**Screening of crystals of space group P3m1 that contain carbon by estimated Vickers hardness**

Among 9 crystals of space group P3m1 that contain carbon, the aim is to find one whose estimated Vickers hardness equals 2.52 GPa to within 0.50 GPa. Candidates are calculated one after another with PET-OMAD-S in UPET 0.3.1. The formation energy of the candidates, as obtained in earlier calculations, is summarised in the following table.

```
candidate    formation energy (eV/atom)
SiSnC2                             0.41
Si7GeC8                           -0.18
GeSn4C                             0.49
Ge9Sn4C3                           0.46
Si5Ge4Sn3C4                        0.46
GeSn2C                             0.63
Si5C                               0.24
Si3Ge3SnC                          0.20
Si4Ge3Sn2C3                        0.40
```

For crystals of space group P3m1 that contain carbon, earlier results indicate that the formation energy and the estimated Vickers hardness mostly move in opposite directions: a higher formation energy tends to accompany a smaller value of estimated Vickers hardness. The choice of candidates follows this.

1. The search starts with Ge9Sn4C3, whose estimated Vickers hardness comes out as 5.46 GPa.
2. Too high a value calls for a higher formation energy, so GeSn4C (0.49 eV/atom) follows. It gives 2.59 GPa.

With this result the search for a crystal matching 2.52 GPa is complete.